Goal: find, among 10 crystals of four elements, a crystal with a formation energy of −1.64 eV/atom, within 0.09 eV/atom. We run PBEsol in VASP on one candidate at a time. The table below collects the mean nearest-neighbour distance of the candidates, as found in earlier calculations.

```
candidate            mean nearest-neighbour distance (Å)
Co2NiPtGe4 (Pm)                                   2.3590
Lu2TaNbO8 (Immm)                                  2.0102
AlGaTlP3 (Imm2)                                   2.4060
In5SbAs2P2 (I-4m2)                                2.6150
HfTi2Pb3O9 (Pmm2)                                 2.0261
In2Au4PdSn (Pmm2)                                 2.7511
Zn2GaIn3O8 (R-3m)                                 2.0408
GaIn4Sb3P2 (Cm)                                   2.5611
CoNi2Pt3Si3 (I-4m2)                               2.3967
Pd4Bi4TeSe3 (R3)                                  2.6612
```

In crystals of four elements, the trend from earlier results is that the formation energy is mostly higher where the mean nearest-neighbour distance is larger. We'll let that guide the choice.

We start with CoNi2Pt3Si3, and its formation energy comes out at −0.20 eV/atom.

Too high. Next is Zn2GaIn3O8, whose mean nearest-neighbour distance is smaller at 2.0408 Å, and it gives −1.65 eV/atom.

This crystal fits, and the search ends after two runs.